The aim is to find the biaxial strain in the (11-20) plane at which Ru (hcp) has a maximum zone-centre phonon frequency without LO shift of 281.50 cm⁻¹, to within 4.00 cm⁻¹. Calculations were performed with GFN1-xTB using tblite. Calculations are available only at the following settings: -3.6, -2.4, -1.2 and 0 %.

The run at 0 %, the first of the series, gives 200.42 cm⁻¹. A value that is too low at the outermost setting leaves only one direction open. This was the outcome of the first run, and the search continued with −1.2 %, which gave 228.84 cm⁻¹. From the last two points, a linear estimate puts the target at roughly −3.4 %. The nearest setting is −3.6 %, where the result is 282.32 cm⁻¹. With this result the target of 281.50 cm⁻¹ is met within the tolerance, and the search ends.